Target: a density of 2.757 g/cm³ for Li8VO6 (R-3), within 0.004 g/cm³. The biaxial strain in the (0001) plane is varied in PBEsol runs with VASP 6.6.1. Calculations can be done at 0, +0.75, +1.5 and +2.25 % and at no other settings.

First run at 0 %: 2.783 g/cm³. The value so far is too high. Since stretching a crystal usually lowers its density, the next run uses +1.5 %, which gives 2.728 g/cm³. A straight line through the last two runs reaches the target at about +0.71 %. The nearest available setting, +0.75 %, gives 2.756 g/cm³. That is close enough to the target of 2.757 g/cm³, and the search stops after three runs.

The table lists every run from this page in the order it was made.

```
strain (%),density (g/cm³)
0,2.783
1.5,2.728
0.75,2.756
```